## Finding the biaxial strain in the (0001) plane that gives Nb7Co6 (R-3m) a chosen volume per atom

Which biaxial strain in the (0001) plane gives Nb7Co6 (R-3m) a volume per atom of 14.40 Å³, within 0.03 Å³? To find out, we calculate the volume per atom with PET-MAD-S 1.6 in UPET 0.3.1 at several settings. The choice is restricted to -2, -1, 0, +1 and +2 %, since these are the only settings at which a run can be made.

Our first calculation is made at 0 %. It gives 14.23 Å³.

So far the value is too low. Physics gives a clear hint here: stretching a crystal usually gives it more volume. Following that hint, we move to +1 % and obtain 14.40 Å³. We have our answer: +1 %, giving 14.40 Å³. It took two runs to get there.